# A crystal of specified Young's modulus from crystals that contain tin

Among 11 crystals that contain tin, one with a Young's modulus of 194.4 GPa, within 8.0 GPa, is sought. Candidates are calculated one at a time with PET-OMAD-S in UPET.

The mean nearest-neighbour distance of each candidate is known from earlier calculations:

```
candidate            mean nearest-neighbour distance (Å)
Ge2SnC (P-6m2)                                    2.1515
PtSn (NiAs type)                                  2.7298
BaSrCa2Sn2 (Pmn2_1)                               3.2941
CuAg5Sn6 (R-3)                                    2.7207
Si2GeSn3C6 (Cm)                                   1.9638
CuAuPdSn2 (P3m1)                                  2.6328
Si3Sn (R3m)                                       2.4269
LiMgRhSn (F-43m)                                  2.7448
Si2GeSnC2 (I-4m2)                                 2.0635
SnC (zinc blende)                                 2.1795
Si4SnC5 (R3m)                                     1.9070
```

Among crystals that contain tin, those with a larger mean nearest-neighbour distance have mostly had a lower Young's modulus in earlier results, and the choice of candidates follows this.

For LiMgRhSn, the first candidate, the Young's modulus is 110.3 GPa. Too low, hence a smaller mean nearest-neighbour distance. Si3Sn, at 2.4269 Å, gives 88.7 GPa. The result for Si3Sn goes the wrong way, showing that mean nearest-neighbour distance is not all that counts. The search continues. To bring the value up, Si4SnC5 with a smaller mean nearest-neighbour distance (1.9070 Å) is calculated next: 345.0 GPa. A straight line through the last two results puts the target at a mean nearest-neighbour distance of about 2.2125 Å. Of those left, SnC comes nearest (2.1795 Å) and gives 199.4 GPa. This crystal meets the target 194.4 GPa within the tolerance and ends the search after four runs.